## The biaxial strain in the (100) plane at which Na2Si2O5 (P4/mmm) reaches a chosen in-plane stress

The task is to find the biaxial strain in the (100) plane at which the in-plane stress of Na2Si2O5 (P4/mmm) reaches 0.622 GPa, within 0.070 GPa. We answer it with MACE-MPA-0+D3(BJ) calculations in MACE. Calculations are available only at -1, -0.5, +0.5 and +1 %, so the answer has to be chosen from among these settings.

A first calculation at +0.5 % yields 0.419 GPa.
The result up to now is too low. It is known that more stretching needs more tensile stress, so the setting should be changed in that sense, and we therefore try +1 %, obtaining 0.591 GPa.
With this result inside the tolerance, the search is finished.